The search is for a crystal among 13 crystals that contain silicon whose density is 4.54 g/cm³, within 0.05 g/cm³. Candidates are calculated one at a time with GFN1-xTB in tblite 0.8.0.

Below, each candidate is listed with its mean atomic mass, which is already known.

```
candidate             mean atomic mass (u)
TiSi5N8 (R-3m)                          21
Si5Ge2Sn (Amm2)                         51
Si7Sn (P3m1)                            39
Si5Ge5Sn2 (Cm)                          62
Si2GeSn2 (R3m)                          73
NbSi5Ge3C3 (P3m1)                       41
SiGe2Sn (I2_12_12_1)                    73
Si6SnC3 (Cm)                            32
Si5Ge10Sn (Imm2)                        62
SiGe2Sn3 (Cm)                           88
Si6Ge3Sn2C5 (P3m1)                      43
ZrSi4C5 (Imm2)                          26
Si2Ge3Sn (Cc)                           65
```

Previous results for crystals that contain silicon show mean atomic mass and density rising mostly together, those with a higher mean atomic mass having a higher density. This guides the selection.

The first candidate is ZrSi4C5, whose density comes out as 3.60 g/cm³. To raise the value, a crystal with a higher mean atomic mass is needed. Si5Ge5Sn2, with 62 u, gives 4.21 g/cm³. A straight line through the last two results suggests a mean atomic mass near 81 u. SiGe2Sn3, at 88 u, is the nearest remaining candidate and yields 5.26 g/cm³. This is too high, so a crystal with a lower mean atomic mass comes next: Si2Ge3Sn, with a mean atomic mass of 65 u. It gives 4.45 g/cm³. The value falls short of the target, so the search moves to a higher mean atomic mass, taking Si2GeSn2 (73 u). Its result is 4.57 g/cm³. It is thus the crystal that was looked for.